# Which biaxial strain in the (001) plane gives the wanted strain normal to the plane for C (diamond)

At which biaxial strain in the (001) plane does the strain normal to the plane of C (diamond) equal 0.54 %, within 0.10 %? Calculations with GFN1-xTB in tblite 0.8.0 settle it. Settings are fixed in advance. They are -2.4, -1.2, +1.2 and +2.4 %, and runs are possible at these only.

The opening run uses +2.4 %. It yields -1.16 %. So far the result is too low. Since a crystal that is stretched in a plane usually gets thinner across it, the search moves to +1.2 %. That run gives -0.58 %. A straight line through the last two runs reaches the target at about -1.1 %. The nearest available setting is -1.2 %. It gives 0.59 %. That is close enough to 0.54 %. No further runs are needed.